**Matching a target elastic constant C12 within crystals of space group I4/mmm**

To find which of 12 crystals of space group I4/mmm has an elastic constant C12 of 142.74 GPa within 7.00 GPa, candidates are calculated one at a time with SevenNet-l3i5 in SevenNet.

The table below lists the formation energy of every candidate, taken from earlier calculations.

```json
[
  {"candidate": "LiTlAg2", "formation energy (eV/atom)": -0.119},
  {"candidate": "Co4Cu3Ag", "formation energy (eV/atom)": 0.241},
  {"candidate": "Cs2RbCl3", "formation energy (eV/atom)": -1.988},
  {"candidate": "TiTa2Mo2C5", "formation energy (eV/atom)": -0.426},
  {"candidate": "In4Ni", "formation energy (eV/atom)": -0.029},
  {"candidate": "Cs2RbF3", "formation energy (eV/atom)": -2.681},
  {"candidate": "Ni9Sn2Sb", "formation energy (eV/atom)": -0.193},
  {"candidate": "Cs2RbI3", "formation energy (eV/atom)": -1.637},
  {"candidate": "Au2BC2", "formation energy (eV/atom)": 1.198},
  {"candidate": "ZrPb3", "formation energy (eV/atom)": 0.057},
  {"candidate": "Cs2RbBr3", "formation energy (eV/atom)": -1.862},
  {"candidate": "Sc2AlN3", "formation energy (eV/atom)": -1.604}
]
```

For crystals of space group I4/mmm, earlier results suggest that the elastic constant C12 is mostly higher where the formation energy is higher. The choice of candidates follows this trend.

The search starts with Cs2RbCl3, whose elastic constant C12 comes out as 11.76 GPa.

The value falls short of the target. Next is Ni9Sn2Sb, which has a higher formation energy (-0.193 eV/atom), and it gives 140.19 GPa.

This is the crystal the search was looking for, found after two runs.